Among 14 crystals of space group P2_1/m, we look for a maximum zone-centre phonon frequency without LO shift of 355 cm⁻¹, allowing 30 cm⁻¹. Candidates are calculated one after another with PBEsol in the unnamed plane-wave code. Earlier calculations provide the following mean nearest-neighbour distances for the candidates.

```
candidate  mean nearest-neighbour distance (Å)
Si3C                                    2.0120
HfTiS4                                  2.4663
Sr2ZnBiP                                2.6205
BaSO3                                   1.7868
La2Si2O7                                1.7608
SiSn2Pb                                 2.6286
Ti3P2N2                                 2.0299
PbSO3                                   1.7506
SiSn2C                                  2.0600
SiGe                                    2.3736
PtIrSi2                                 2.4053
GeSn2P4                                 2.4191
SrSO3                                   1.7530
NbMo                                    2.7273
```

In earlier results for crystals of space group P2_1/m, candidates with a larger mean nearest-neighbour distance were mostly those with a lower maximum zone-centre phonon frequency without LO shift. This informs which one we try next.

1. The first candidate is SiSn2Pb, with a maximum zone-centre phonon frequency without LO shift of 320 cm⁻¹.
2. The value is too low, and Sr2ZnBiP, having a smaller mean nearest-neighbour distance of 2.6205 Å, is therefore examined. It gives 363 cm⁻¹.

This crystal fits the search, and no further candidates need to be checked.